For MgZnAl4O8 (F-43m), the question was at which pressure its minimum direct gap would equal 4.692 eV, within 0.040 eV. It was answered with PBE calculations run in VASP. The calculations could be set up only at the following settings: 0, 5, 10 and 20 GPa.

At 0 GPa, the first result was 4.309 eV. The value from the first run, made at the edge of the available settings, was too low. This left settings on one side only. 10 GPa came next and gave 4.704 eV. Since this lay within the tolerance, the search was complete. An interpolation between the results placed exactly 4.692 eV at about 9.70 GPa.